Matching a required work function across films with (111) faces

To determine which of 12 films with (111) faces has a work function of 5.657 eV (tolerance 0.070 eV), successive LDA calculations were performed in VASP, one candidate at a time. For reference, the previously calculated mean nearest-neighbour distance of each candidate is given in the table.

| candidate | crystal structure | film | mean nearest-neighbour distance (Å) |
|---|---|---|---|
| In4Au3Sn2(111) | – | 11 Å, Sn at the surface | 2.8152 |
| Au(111) | fcc | 9.3 Å | 2.8602 |
| Au3Pt2(111) | – | 12 Å, Pt at the surface | 2.8076 |
| PdRu2(111) | – | 13 Å, Pd at the surface | 2.5984 |
| Mg3Cd(111) | – | 8 Å, Cd at the surface | 3.0560 |
| NiRu2(111) | – | 13 Å, Ni at the surface | 2.5376 |
| Ni(111) | fcc | 9.9 Å | 2.4069 |
| Fe2Ni5(111) | – | 14 Å, Fe at the surface | 2.4189 |
| Sn(111) | fcc | 8.2 Å | 3.1549 |
| Al9Co5Ag6(111) | – | 11 Å, Ag at the surface | 2.4817 |
| LuIn3(111) | Cu3Au type | 10.3 Å | 3.1033 |
| LuMg3(111) | Cu3Au type | 7.8 Å | 3.1555 |

The selection relied on a trend seen in earlier results for films with (111) faces, in which a larger mean nearest-neighbour distance usually accompanies a smaller work function. For the first candidate, LuIn3(111), the calculation gave 4.314 eV. Since the value was too low, PdRu2(111) was calculated next, its mean nearest-neighbour distance of 2.5984 Å being smaller. The result was 5.313 eV. A linear estimate based on the two latest results puts the target near a mean nearest-neighbour distance of 2.4245 Å. The nearest remaining candidate is Fe2Ni5(111), with 2.4189 Å, which yielded 5.652 eV. As the value lies within the tolerance, this is the crystal sought, found after three runs.